At which strain along [001] under uniaxial stress does the uniaxial stress of NiPt4Mo2Si5 (Pm) come to -2.022 GPa, within 0.400 GPa? This is found out here by a series of calculations with PBEsol, carried out in VASP. It should be kept in mind that runs are possible at -2, -1, +1 and +2 % and at no other settings.

First, the calculation is run at +1 %, giving 1.826 GPa. So far the result is too high. It is known that more stretching needs more tensile stress. Accordingly, -1 % is tried next, and -1.903 GPa is obtained. This is within the tolerance, so the search is complete.